Which biaxial strain in the (001) plane gives Al4B3P7 (Cm) a band gap of 0.868 eV, within 0.009 eV? Each run is a PBE+D3 calculation in CP2K. The crystal structures had been relaxed with PBE before these calculations. Only the settings -0.5, 0, +0.5 and +1 % are open for runs.

At 0 % the calculation gives 0.885 eV.

The value is above the target, and the direction is not yet known. Second run at +0.5 % gives 0.943 eV.

The last step moved away from the target, so −0.5 %, on the other side, is next. It gives 0.841 eV.

No setting meets the tolerance. The target of 0.868 eV lies between the results for −0.5 % and 0 %, two neighbouring settings, but neither is close enough. The closer one is 0 %, at 0.885 eV. A straight line between the two results reaches 0.868 eV at about −0.19 %.